**Share of Nb replaced by Ta as a control on the mean nearest-neighbour distance of NbP (I4_1md)**

The task is to find the share of Nb replaced by Ta at which NbP (I4_1md) has a mean nearest-neighbour distance of 2.535 Å, to within 0.001 Å. The calculations use r2SCAN in VASP 6.6.1. Only the settings 0, 25, 50, 75 and 100 % are available for runs.

At 50 %, the first calculation yields 2.531 Å. Since the value is too low and the direction is unknown, we try 25 %. This gives 2.535 Å. This falls within the tolerance. The search is complete after two runs.